## Finding the pressure that gives W2Mo3 (R-3m) the right volume per atom

To settle which pressure yields a volume per atom of 15.600 Å³ for W2Mo3 (R-3m), within 0.030 Å³, a series of PBEsol calculations was run in VASP. Runs are available at 0, 2.5, 5 and 10 GPa and at no other settings.

The first run, at 0 GPa, gives 15.897 Å³.

So far the result is too high. Physics offers a guide here: pressure lowers the volume per atom. Following that hint, the next run uses 2.5 GPa and yields 15.753 Å³.

On a linear estimate, the target lies at about 5.2 GPa. The nearest setting that can be used is 5 GPa, and it gives 15.617 Å³.

With that, the target of 15.600 Å³ is met within the tolerance, and three runs turned out to be enough.